For SiO2 (C222_1), the question is which biaxial strain in the (001) plane gives a band gap of 5.546 eV, to within 0.007 eV. It is answered with PBE calculations in VASP. Only the following settings can be calculated: -2.4, -1.2, 0, +1.2 and +2.4 %.

Starting at 0 % gives 5.527 eV. This lies below the target, and one point gives no direction. A second run at +1.2 % returns 5.490 eV.

The last step went the wrong way, so the next run is at −2.4 %, on the other side. It gives 5.574 eV. A straight line through the last two runs reaches the target at about −1.2 %. The nearest available setting is −1.2 %, which gives 5.549 eV. This is within the tolerance, so the search ends.

The complete set of runs, listed in the order performed, is as follows.

| strain (%) | band gap (eV) |
|---|---|
| 0 | 5.527 |
| 1.2 | 5.490 |
| −2.4 | 5.574 |
| −1.2 | 5.549 |